## Worked exercise: finding the biaxial strain in the (0001) plane that gives B2PN (R3m) a chosen density

Problem: at which biaxial strain in the (0001) plane does the density of B2PN (R3m) reach 3.229 g/cm³, within 0.006 g/cm³? We answer this with calculations using PET-OMAD-S in UPET. The calculations are limited to the settings -2.4, -1.6, -0.8 and 0 %.

Start with a run at 0 %. This gives 3.187 g/cm³. The value so far is too low. We know that stretching a crystal usually lowers its density. This tells us which side to search. The next setting is −1.6 %, and it gives 3.273 g/cm³.

From the last two points, a straight line predicts the target at roughly −0.78 %. We choose −0.8 %, which is closest. The result is 3.230 g/cm³. The result agrees with the target 3.229 g/cm³ within the tolerance. We stop after three runs.